### Setting the volume per atom of Ga2AsP (P-4m2) by adjusting the biaxial strain in the (001) plane

The aim is to find the biaxial strain in the (001) plane giving Ga2AsP (P-4m2) a volume per atom of 22.04 Å³, accurate to 0.05 Å³. Each run is a PET-OMat-S calculation in UPET 0.3.1. Any answer must be taken from the settings that can actually be run, which are -2, -1, 0, +1 and +2 %.

Starting at -2 %, the result is 21.77 Å³. The value so far is too low. Since stretching a crystal usually gives it more volume, the next run moves to 0 %, which gives 22.29 Å³. From a straight line through the last two runs, the target should lie near -1.0 %. A run at -1 %, the nearest setting on offer, gives 22.03 Å³. That is within the tolerance, and the search is complete.